**The share of Si replaced by Ge at which Si3N4 (P6_3/m) reaches a given volume per atom**

The task here is to find the share of Si replaced by Ge at which the volume per atom of Si3N4 (P6_3/m) comes to 10.4 Å³, within 0.1 Å³. We answer it by calculation with PBEsol in VASP 6.6.1. For this question the available settings are 0, 33.3, 50, 83.3 and 100 %, and the answer must be drawn from among them.

The search starts at 50 %, where the calculation gives 11.4 Å³.

Too high, then. To learn which way the value moves, a second run is made at 33.3 %, yielding 11.1 Å³.

This is closer, but not yet close enough. Going further in the same direction, to 0 %, we obtain 10.5 Å³.

This lies within the tolerance of the target, so the search ends after three runs.

For reference, the runs are gathered below in the sequence in which they were performed.

```
share replaced (%)	volume per atom (Å³)
50	11.4
33.3	11.1
0	10.5
```